Searching crystals of space group R-3 that contain sulfur for a given formation energy

Among 13 crystals of space group R-3 that contain sulfur, I searched for a formation energy of -1.12 eV/atom within 0.03 eV/atom, running PBEsol in GPAW for one candidate at a time. Mean atomic mass is available for all candidates beforehand:

```
candidate  mean atomic mass (u)
Cr2S3                      40.0
Li2NbVS6                   35.0
Li2BiSbS6                  53.7
Mn3RuS8                    43.5
Ti3MnS6                    39.1
Li2VBiS6                   46.6
Cu3BiS3                    70.8
NiMo6S8                    59.4
Li3SbS3                    34.1
LuScB2S6                   43.4
Mo6SbS8                    63.6
AlInS3                     47.6
Li2TaNbS6                  48.0
```

For crystals of space group R-3 that contain sulfur, previous results show a trend: higher mean atomic mass, mostly higher formation energy. The choice of candidates follows it.

1. The first run, for Li2TaNbS6, gives -0.99 eV/atom.
2. The result is too high. LuScB2S6, whose mean atomic mass is 43.4 u and so lower, gives -1.13 eV/atom.

This crystal meets the target within the tolerance. Total: two runs.